Search over share of As replaced by Sb for the volume per atom of ZnAlAsSe (R3m)

Looking for the share of As replaced by Sb that gives ZnAlAsSe (R3m) a volume per atom of 23.73 Å³ (within 0.20 Å³). Using PBEsol in the unnamed code. We can compute at 0, 33.3, 66.7 and 100 % and at no other settings.

Initial setting 66.7 %. Got 24.70 Å³.
Too high. One run does not show which way to go. Second run at 33.3 %: 23.61 Å³.
This meets the target of 23.73 Å³. Done after two runs.